We search for the strain along [001] under uniaxial stress that brings the band gap of C (diamond) to 4.65 eV. The tolerance is 0.05 eV. All runs use GLLB-SC in GPAW. The crystal structures were relaxed beforehand with PBEsol. Runs are possible only at -3, -2, -1 and 0 %.

The search begins with a run at 0 %, which gives 5.38 eV. The first run sat at the edge of the available settings. Its value came out too high. All remaining candidates lie on one side, and -2 % is next. It yields 4.65 eV. The result lies within the tolerance. No further runs are needed.